Band gap across crystals that contain cadmium: finding a crystal with a set value

We are given 8 crystals that contain cadmium and need one with a band gap of 3.209 eV, to within 0.050 eV. Candidates are calculated one by one using PBEsol in SIESTA. Here are the candidates together with their formation energy, taken from earlier calculations.

<table>
<tr><th>candidate</th><th>structure</th><th>formation energy (eV/atom)</th></tr>
<tr><td>CdPbF4</td><td>R-3m</td><td>−2.3792</td></tr>
<tr><td>Li6In5Cd</td><td>P3m1</td><td>−0.3264</td></tr>
<tr><td>In8CdFe</td><td>C222</td><td>0.1398</td></tr>
<tr><td>ScInCdO4</td><td>R3m</td><td>−2.2792</td></tr>
<tr><td>ZnCd3Te2Se2</td><td>Pm</td><td>−0.4211</td></tr>
<tr><td>Cd6SeS5</td><td>P3m1</td><td>−0.6406</td></tr>
<tr><td>Mg2Zn3CdO6</td><td>R3</td><td>−1.8265</td></tr>
<tr><td>MgZnCd2O4</td><td>Cmc2_1</td><td>−1.5755</td></tr>
</table>

For crystals that contain cadmium, a higher formation energy mostly goes with a smaller band gap, as earlier results show. We use this to choose.

For Li6In5Cd, the first candidate, the result is 0.000 eV. To bring the value up, the next candidate has a lower formation energy: CdPbF4 (−2.3792 eV/atom). It returns 3.223 eV. With this crystal the search ends after two runs.